### A prescribed lattice parameter a for IrMoSiGe (Pmm2) and the pressure required to reach it

The following question is considered: at which pressure is a lattice parameter a of 3.023 Å obtained for IrMoSiGe (Pmm2), within 0.002 Å? It is answered by calculations with PBE in CP2K. The settings open to calculation are restricted to 0, 3, 6 and 9 GPa.

A first calculation is made at 3 GPa, giving 3.049 Å.

The value obtained so far is too high. Since pressure usually shortens the lattice parameters, the next run is made at 6 GPa, which gives 3.036 Å.

From a straight line through the two most recent results, the target is expected at about 9.0 GPa. At 9 GPa, the closest setting available, 3.023 Å is obtained.

The deviation from the target of 3.023 Å is within the tolerance, so the search stops here, after three runs in all.